Finding the number of layers that gives MoSe2 (P6_3/mmc) a chosen electron affinity

For MoSe2 (P6_3/mmc), we need the number of layers at which its electron affinity comes to 4.031 eV within 0.010 eV. We find it with rev-vdW-DF2 runs in VASP 6.6.1. Only the settings 1, 2, 3 and 4 layers are available for runs.

Starting at 3 layers, the calculation yields 4.279 eV. The value is above the target. With only one point, the direction is unclear, so we try 4 layers and get 4.317 eV. That step went the wrong way, so the next run is at 2 layers, on the other side. It gives 4.197 eV. The step went the right way but not far enough, so we go on to 1 layer. It gives 4.029 eV. The target of 4.031 eV is thus met within the tolerance after four runs.

The following table gives each run in turn, from first to last.

```
layers,electron affinity (eV)
3,4.279
4,4.317
2,4.197
1,4.029
```